**Locating a chosen substitution energy within phosphorus-doped crystals**

Which of 11 phosphorus-doped crystals has a substitution energy of 0.63 eV, within 0.10 eV? To answer this, I calculated the substitution energy of one candidate after another with SevenNet-l3i5 in SevenNet. Each candidate's change in volume per atom was already available from earlier calculations. I list them here.

```
candidate  crystal structure                                                               defect  change in volume (%)
YGaO3                   Pnma                                            P-doped, cell of 40 atoms                 3.873
Si3Ge                   P3m1                                            P-doped, cell of 36 atoms                -0.155
Ta5NbN3                   Cm                                            P-doped, cell of 27 atoms                 3.852
Si7Ge                     R3  P-doped, −1.5% biaxial strain in the (0001) plane, cell of 32 atoms                -0.299
Ti2AlN              P6_3/mmc                                            P-doped, cell of 32 atoms                 3.801
IrRuO4                  Cmmm   P-doped, −1.5% biaxial strain in the (100) plane, cell of 24 atoms                 2.479
Na6ZnSe4              P6_3mc                                            P-doped, cell of 44 atoms                 0.104
GaN              zinc blende                                            P-doped, cell of 32 atoms                 3.525
Si5SnC6                 P3m1                                            P-doped, cell of 36 atoms                 2.526
ZrTiN2                  R-3m                                            P-doped, cell of 28 atoms                 3.620
HfTa3C4                Pm-3m                                            P-doped, cell of 32 atoms                 2.572
```

In earlier results for phosphorus-doped crystals, the ones whose change in volume per atom is larger mostly have a substitution energy that is higher. This trend, which I apply only within phosphorus-doped crystals, guided the choice.

The first candidate is P-doped Ta5NbN3, whose substitution energy comes out as 2.03 eV. The value is above the target. Moving to a smaller change in volume per atom, I calculated P-doped Si5SnC6, whose change in volume per atom is 2.526 %, and found 0.61 eV. This crystal is therefore the one I was looking for.